Finding the share of Pt replaced by Ni that gives PtAs2 (Pa-3) a target volume per atom

To find the share of Pt replaced by Ni that brings the volume per atom of PtAs2 (Pa-3) to 17.8 Å³ (within 0.1 Å³), I ran a series of PBEsol calculations with the unnamed code. Only the following settings are available for the runs: 0, 25, 50, 75 and 100 %.

The first run, at 50 %, gives 16.7 Å³. Too low, but a single run doesn't show the trend. A second run at 25 % gives 17.3 Å³. Drawing a straight line through the last two points puts the target near 4 %. The closest setting I can use is 0 %, and it gives 17.8 Å³. That meets the target within the tolerance, and the search ends here.